For GeSe2 (I-42d), the task is to locate the share of Ge replaced by Sn that gives a band gap of 1.093 eV, with a tolerance of 0.020 eV. The runs are done with PBEsol in VASP. Runs exist for 0, 25, 50, 75 and 100 % and for no other settings, so the question has to be answered on this grid.

We start at 100 % and obtain 0.990 eV. Since the first run, made at the end of the range, gave a value that was too low, every setting that could raise it lies on the same side. We take 50 % next and find 1.157 eV. A straight line through the last two runs reaches the target at about 69 %. The nearest setting available is 75 %, which gives 1.099 eV. The value of 1.099 eV at 75 % lies within the tolerance, so the search is complete after three runs.